Out of 12 crystals of space group P3m1 that contain hydrogen, one with a formation energy of 0.386 eV/atom is sought, within 0.040 eV/atom. Each candidate is calculated in turn with r2SCAN in VASP. Previous calculations provide the mean nearest-neighbour distance for all candidates:

```
candidate,mean nearest-neighbour distance (Å)
ZnAg2SiH8,1.6015
SrAlGeH,2.1160
ZnAg2SnH8,1.6898
MgInBiH6,1.8713
KYMgH6,2.0198
KLaMgH6,2.0612
SrAlSnH,2.1868
KMgBiH6,1.9139
SrAlSiH,2.1103
CsMgBiH6,1.9421
CaCdH2Cl2O2,1.7306
ZnAg2GeH8,1.6153
```

Among crystals of space group P3m1 that contain hydrogen, a larger mean nearest-neighbour distance mostly goes with a lower formation energy, according to earlier results. The search uses this as a guide.

For a start, SrAlGeH is taken. Its formation energy is -0.616 eV/atom.

The result is below the target. A crystal with a smaller mean nearest-neighbour distance is next, CaCdH2Cl2O2 at 1.7306 Å, and it gives -1.809 eV/atom.

The result for CaCdH2Cl2O2 moved away from the target, against the rule of thumb. So the mean nearest-neighbour distance is not all that counts. The search goes on. Since the value is too low, ZnAg2SiH8 is chosen next for its smaller mean nearest-neighbour distance, 1.6015 Å. It gives 0.378 eV/atom.

The result meets the target value 0.386 eV/atom. This crystal is the one sought, found after three runs.